The question is at which share of Si replaced by As the lattice parameter a of SiGe (Iba2) reaches 6.801 Å, within 0.003 Å. I answered it with PBEsol calculations in GPAW 26.7.0. For this one, runs can be done at 0, 6.25, 12.5 and 25 % and nowhere in between.

The first run, at 0 %, gives 6.769 Å. Since the opening run sat at an extreme of the available settings and fell short, there is only one direction left to go. The next choice is therefore 6.25 %, which gives 6.783 Å.

From the last two results, a straight line hits the target at roughly 14.3 %. The nearest setting, 12.5 %, gives 6.799 Å. That is within the tolerance, so the search stops here.

All of the runs discussed so far, in the sequence they were performed:

| share replaced (%) | a (Å) |
|---|---|
| 0 | 6.769 |
| 6.25 | 6.783 |
| 12.5 | 6.799 |